# Finding the biaxial strain in the (001) plane that gives Ta2O5 (Cmmm) a wanted minimum direct gap

Using LDA in SIESTA 5.4.2, the minimum direct gap of Ta2O5 (Cmmm) is calculated at several values of the biaxial strain in the (001) plane until it comes to 2.620 eV, within 0.007 eV. The available settings are -3.6, -2.4, -1.2 and 0 %. Runs at other values are not possible.

At 0 % the result is 2.698 eV.

Next run: -2.4 %, which gives 2.616 eV. It was chosen because the first run used a setting at one end of the range and gave too high a value, so all remaining candidates lie on one side.

With this, the target 2.620 eV is met within the tolerance. The search is complete.